We searched for the strain along [001] under uniaxial stress that brought the band gap of BaSrZrTiO6 (F-43m) to 3.821 eV, to within 0.008 eV, using HSE06 calculations in Quantum ESPRESSO. The atomic positions and cells came from an earlier relaxation with r2SCAN. Only a fixed set of settings was available for the simulations: 0, +1.5, +3 and +4.5 %.

At +3 %, the starting point, the result was 3.767 eV. Since the result fell short and a single run said nothing about the direction, 0 % was tried next. It gave 3.881 eV. A straight line through the last two runs reached the target at about +1.6 %. The nearest available setting was +1.5 %, which gave 3.822 eV. The value was within the tolerance of the target, which ended the search after three runs.